Which pressure sets the density of Ag (fcc) to a given value

Question: at what pressure does the density of Ag (fcc) reach 10.18 g/cm³, within 0.03 g/cm³? I answered this with PBE calculations in the unnamed code. The setting can only take the values -2, -1, 0, 0.9, 2.1, 4.5, 9, 15 and 22.5 GPa.

Starting at −1 GPa gives 9.92 g/cm³. Current result: too low. Pressure raises the density, so the correction points one way, and 0 GPa is the next run. It gives 10.03 g/cm³. A straight line through the last two runs hits the target at about 1.36 GPa. The nearest available setting is 0.9 GPa, which gives 10.13 g/cm³.

Right direction, too short. Going further, to 4.5 GPa, gives 10.49 g/cm³. The target lies between the results at 0.9 GPa and 4.5 GPa, so next is 2.1 GPa: 10.26 g/cm³. The search ends without a setting inside the tolerance. 10.18 g/cm³ lies between the results of the neighbouring settings 0.9 GPa and 2.1 GPa. Of the two, 0.9 GPa is closer, with 10.13 g/cm³. Drawing a straight line between both results gives about 1.36 GPa at the target.

Below is the complete record of runs, in chronological order.

```
pressure (GPa),density (g/cm³)
-1,9.92
0,10.03
0.9,10.13
4.5,10.49
2.1,10.26
```